## The thickness of a film with (11-20) faces at which HgCdTe2 (P3m1) has the wanted electron affinity

I looked for the thickness of a film with (11-20) faces at which the electron affinity of HgCdTe2 (P3m1) hits 4.281 eV (tolerance 0.040 eV), using PBE in GPAW. Runs are only available at 4.7, 7, 9.4 and 11.7 Å.

Starting at 9.4 Å: 4.125 eV.

That falls short, and the direction isn't clear from one run. At 7 Å I get 3.959 eV.

Wrong direction, so next is 11.7 Å on the other side: 4.272 eV.

That meets the target of 4.281 eV within the tolerance, so no further runs are needed.